The task is to find a share of Li replaced by Ag for LiF (rock salt). At that share of Li replaced by Ag, the volume per atom should be 13.833 Å³, within 0.300 Å³. Calculations with PBEsol in Quantum ESPRESSO answer this. The settings at which a calculation may be performed are restricted to 0, 25, 50 and 100 %.

The first result is 8.042 Å³. It comes from the run at 0 %. The first run used a setting at one end of the range. Its result was too low. Only settings on one side remain. The next run uses 25 %. It gives 11.372 Å³.

A linear estimate puts the target near 43 %. The nearest setting available is 50 %. There the result is 12.961 Å³. The result came closer to the target. The next run moves further, to 100 %. It yields 14.592 Å³. The available settings cannot reach 13.833 Å³. The target lies between the results of the neighbours 50 % and 100 %. Each result is outside the tolerance. The nearer one belongs to 100 %: 14.592 Å³. On a straight line, the target would be reached at about 77 %.